# Finding the biaxial strain in the (001) plane at which SnPbO3 (I4/mcm) reached a chosen strain normal to the plane

For SnPbO3 (I4/mcm), the biaxial strain in the (001) plane was varied to bring the strain normal to the plane to 1.34 %, within 0.10 %. Each run was a PET-MAD-S 1.6 calculation in UPET. Calculations could be done only for the settings -1.5, -0.75, +0.75 and +1.5 %, and no values between or beyond these were available.

The search began at -0.75 %, with a result of 0.64 %.

At this point the value was too low. From physics, a crystal that is stretched in a plane usually gets thinner across it. Following this, -1.5 % was run next and gave 1.33 %. This was within the tolerance of the target, so the search ended.